We searched for the strain along [1-100] under uniaxial stress that brought the volume per atom of ScInCu2O4 (P-3m1) to 13.92 Å³, within 0.01 Å³, using PBE calculations performed with CP2K 2026.2. The grid of settings comprised -2, -1, 0, +1 and +2 % only.

At 0 %, the initial calculation yielded 13.77 Å³. The value obtained so far was too low. Since stretching a crystal usually gives it more volume, the next run used +1 %, which gave 13.84 Å³. A straight line through the last two runs reached the target at about +2.1 %. The nearest available setting was +2 %, which gave 13.92 Å³. With this result inside the tolerance, the search ended.